At which biaxial strain in the (001) plane does ThO2 (fluorite) have a volume per atom of 13.908 Å³, within 0.040 Å³? This is determined with PBEsol+D3(BJ)-ATM calculations in the unnamed code. Permitted settings for the runs are -2, -1, 0, +1 and +2 %. Intermediate values are not available.

At +2 %, the result is 14.507 Å³. Stretching a crystal usually gives it more volume. As the value is too high, +1 % is the next setting to try. It gives 14.312 Å³. From a straight line through the last two points, the target lies near -1.1 %. At -1 %, the nearest setting, the result is 13.933 Å³. The search ends at -1 %: 13.933 Å³ meets 13.908 Å³, after three runs.